The question is at which biaxial strain in the (0001) plane the band gap of Al2Ga3InN6 (R3) reaches 1.707 eV, within 0.040 eV. Calculations with PBEsol in Quantum ESPRESSO 7.5 answer it. Each run must use one of the settings -3, -1.5, 0, +1.5 and +3 %.

The first run, at −1.5 %, gives 2.106 eV. This is too high. One run does not show which way to go. A second run at −3 % gives 2.122 eV. The last change made matters worse. The setting 0 % lies on the other side. It yields 1.973 eV.

The trend is right but incomplete. The run at +1.5 %, further along, gives 1.776 eV. The last step went the right way but not far enough. The next run is further on, at +3 %. It gives 1.580 eV. The settings +1.5 % and +3 % are neighbours among those available. The target of 1.707 eV lies between their results. Neither result is within the tolerance. The closer of the two is +1.5 %, with 1.776 eV. A straight line between the two results reaches the target at about +2.0 %.